The question is which of 12 crystals that contain barium has an effective electron mass of 0.265 mₑ, within 0.020 mₑ. The effective electron mass is calculated for one candidate at a time with PBEsol in VASP.

For each candidate, band gap is already known from earlier calculations and is listed here:

```
candidate     structure  band gap (eV)
Ba2YNbO6         P4/mmm            2.1
BaPbS2             R-3m            1.7
BaSn2PbO6            Pm            1.0
BaSrScSbO6           R3            3.7
BaSr2ZrTi2O9      P-3m1            2.2
Ba4GeTe4Se          R3m            0.7
Ba3PbTe4          Pm-3m            1.1
BaSrHfSnO6     P4_2/mmc            3.5
Ba3HfTi2O9        P-3m1            2.2
Ba2InSbS5        Cmc2_1            1.1
BaSrH3NO6           P-6            2.7
BaCaLi2H6         Fm-3m            1.7
```

Since earlier results for crystals that contain barium show that a larger effective electron mass is mostly found together with a larger band gap, the candidates were chosen accordingly.

Ba2YNbO6 was calculated first and gives 0.687 mₑ.

The value is too high. A candidate with a smaller band gap, BaPbS2 at 1.7 eV, was calculated next and yields 0.265 mₑ.

The search therefore stops here, since this is the crystal that was sought.